For BN (P6_3/mmc), the density depends on the biaxial strain in the (0001) plane. The search seeks a density of 2.324 g/cm³, within 0.006 g/cm³. The calculations use GPAW with LDA. Calculations are available only at -0.75, 0, +0.75 and +1.5 %.

A first calculation at 0 % yields 2.398 g/cm³.

So far the value was too high. The search moved to +1.5 % because stretching a crystal usually lowers its density. This run gave 2.323 g/cm³.

This is within the tolerance, and the search ended.

Between the runs, an interpolation puts exactly 2.324 g/cm³ at about +1.480 %.